Target: an elastic constant C11 of 145 GPa, give or take 4 GPa. Candidates: 11 crystals of space group R3m that contain germanium. Method: MACE-MPA-0 in MACE, one crystal per run. The table lists the volume per atom of every candidate, taken from earlier calculations.

| candidate | volume per atom (Å³) |
|---|---|
| GePb9 | 40.338 |
| ZrCoSi2Ge2 | 16.489 |
| GeS | 21.007 |
| GeTe | 28.588 |
| SiGe6Sn3 | 26.401 |
| Si5Ge9 | 22.195 |
| CuGeSbSe | 25.287 |
| GeSe | 23.513 |
| GeSnC3 | 12.667 |
| Ge2SnPb | 30.322 |
| Ge2TeSe | 25.831 |

Earlier results on crystals of space group R3m that contain germanium link the two properties. Where the volume per atom is larger, the elastic constant C11 is mostly lower, and this guides which candidate to try.

The first crystal calculated is GeSnC3. Result: 215 GPa.

Too high, so we go to a larger volume per atom: Si5Ge9 (22.195 Å³), which gives 142 GPa.

That fits, so the search stops with this crystal after two runs.